We look for the share of Ni replaced by Pd that brings the mean nearest-neighbour distance of Ni2CuSn (Heusler) to 2.656 Å, within 0.007 Å, using PBEsol calculations in VASP. The accessible settings are limited to 0, 25, 50, 87.5 and 100 %.

Starting at 100 %, the result is 2.698 Å. With the first run at the edge of the range already too high, the remaining candidates all lie on one side. The next is 87.5 %, with 2.654 Å. This matches the target of 2.656 Å within the tolerance, so the search ends after two runs.